Finding the thickness of a hydrogen-capped film with (10-10) faces that sets the ionisation energy of GeC (wurtzite)

For GeC (wurtzite), the thickness of a hydrogen-capped film with (10-10) faces is changed until the ionisation energy is 4.453 eV, within 0.006 eV. All runs are done with PBE in the unnamed plane-wave code. Only the values 8.4, 11.3, 14.1 and 16.9 Å can be sampled in the calculations.

The starting point is 16.9 Å. It gives 4.327 eV. Run one used the outermost setting, and the value came out too low. The remaining settings are all on one side. The search moved to 14.1 Å. This run gave 4.349 eV.

The direction was right, but the step was too small. A run further on, at 11.3 Å, gives 4.384 eV. The last change helped but fell short. At 8.4 Å, further along, the result is 4.451 eV. The value is within the tolerance. No further runs are needed. The search took four runs.

The following table gives all runs above, in the sequence in which they were made.

<table>
<tr><th>thickness (Å)</th><th>ionisation energy (eV)</th></tr>
<tr><td>16.9</td><td>4.327</td></tr>
<tr><td>14.1</td><td>4.349</td></tr>
<tr><td>11.3</td><td>4.384</td></tr>
<tr><td>8.4</td><td>4.451</td></tr>
</table>